Tuning the density of states near the Fermi level of Tl2Au (I4/mcm) through the thickness of a film with (101) faces

Using r2SCAN in the unnamed plane-wave code, we search for the thickness of a film with (101) faces that gives Tl2Au (I4/mcm) a density of states near the Fermi level of 0.389 states/eV per atom, within 0.005 states/eV per atom. The calculations used crystal structures that had been relaxed beforehand with PBEsol. The choice is limited to 4.4, 6.7, 8.9 and 11.1 Å, because runs were possible only at these settings.

The search begins at 4.4 Å, and the result there is 0.457 states/eV per atom. With the first run at the limit of the range and its value too high, only the settings on the far side were left to try. 6.7 Å came next and gave 0.449 states/eV per atom.

Going in the same direction, the next run is at 8.9 Å, since the last step was not large enough. The result is 0.391 states/eV per atom. This meets the target within the tolerance, which ended the search.

All of these runs are collected in the following table in the order they were carried out.

```
thickness (Å)  DOS within 0.2 eV of the Fermi level (states/eV per atom)
4.4                                                                0.457
6.7                                                                0.449
8.9                                                                0.391
```